**The share of V replaced by Cr at which V3Si (Pm-3n) reaches a target mean nearest-neighbour distance**

Which share of V replaced by Cr gives V3Si (Pm-3n) a mean nearest-neighbour distance of 2.3909 Å, within 0.0050 Å? We address this with PBEsol calculations in VASP. Calculations are available only at 0, 16.7, 50, 83.3 and 100 %.

The first run, at 16.7 %, gives 2.3672 Å. This value is too low. One run does not show the direction, so we try 50 %. It gives 2.3404 Å.

The previous step increased the distance to the target. We therefore try 0 % on the other side. The result is 2.3942 Å. The target, 2.3909 Å, is thus met within the tolerance. In total the search took three runs. The exact value 2.3909 Å corresponds to roughly 2.0 %, by interpolation between the runs.

All runs are listed below in the order in which they were made.

```
share replaced (%)  mean nearest-neighbour distance (Å)
16.7                                             2.3672
50                                               2.3404
0                                                2.3942
```